Volume per atom of Ba2SrSi6N2O12 (P3) as a function of pressure

For Ba2SrSi6N2O12 (P3), the pressure is varied until the volume per atom is within 0.08 Å³ of 11.70 Å³. All runs use PBEsol in VASP 6.6.1. No runs are provided outside the set 0, 3, 6 and 12 GPa.

A first calculation at 0 GPa gives 13.33 Å³. Value so far: too high. Physically, pressure lowers the volume per atom. The search therefore moves to 6 GPa, with the result 12.40 Å³. The last two runs, joined by a straight line, give an estimate of 10.5 GPa. At 12 GPa, the nearest setting available, the result is 11.75 Å³. This value meets the target within the tolerance, and the search is finished after three runs.